Which strain along [11-20] under uniaxial stress brings the uniaxial stress of Mg2TiSiO6 (R3) to a set value?

Which strain along [11-20] under uniaxial stress gives Mg2TiSiO6 (R3) a uniaxial stress of 4.7 GPa, to within 0.6 GPa? Runs with PET-OMat-S in UPET 0.3.1 settle the question. For this task, you pick your runs from -2.4, -1.2, +1.2 and +2.4 % and from nothing else.

The search begins at −1.2 %, which gives −3.5 GPa.

So far the result is too low. We know that more stretching needs more tensile stress. This tells us which side to search, and the next run uses +1.2 %, which gives 3.3 GPa.

The direction is right and the step too small. A run at +2.4 %, further on, gives 6.5 GPa.

No setting reaches the target of 4.7 GPa. The neighbouring settings +1.2 % and +2.4 % give results on either side of it, but neither lies within the tolerance. The closer one is +1.2 %, with 3.3 GPa. A straight line between the two results crosses the target at about +1.7 %.